# Which of the crystals of 5 elements has the wanted band gap?

This example searches among 11 crystals of 5 elements. The goal is a band gap of 1.64 eV, within 0.20 eV. Each run calculates one candidate with PBEsol in Quantum ESPRESSO.

From earlier calculations, each candidate has a known volume per atom. The table gives them.

```
candidate              volume per atom (Å³)
BaLi2MgP2O8 (P-3m1)                    11.9
SrCaZrHfO6 (F-43m)                     13.8
Y4Mg2Ni2CuAg (Amm2)                    20.8
Li4Zr2SiGeO10 (P-4m2)                  11.2
Al8SiCS2N4 (Amm2)                      13.8
Cs2AgBiIBr5 (I4mm)                     36.3
BaSrHfTiO6 (Pmm2)                      13.3
Mg3ZnCd2Se3S3 (P31m)                   24.3
Ba2SrZr2Nb2O12 (R-3m)                  14.2
LaScAlBiO6 (R3)                        12.0
Cd4Hg4Te3Se4S (R3m)                    30.3
```

What do earlier results tell us? For crystals of 5 elements, the band gap is mostly smaller when the volume per atom is larger. We pick candidates with this in mind.

The search begins with Li4Zr2SiGeO10, which gives 4.59 eV. We are too high. A crystal with a larger volume per atom should help. Mg3ZnCd2Se3S3 has 24.3 Å³ and gives 1.53 eV. This is the crystal sought. We found it after two runs.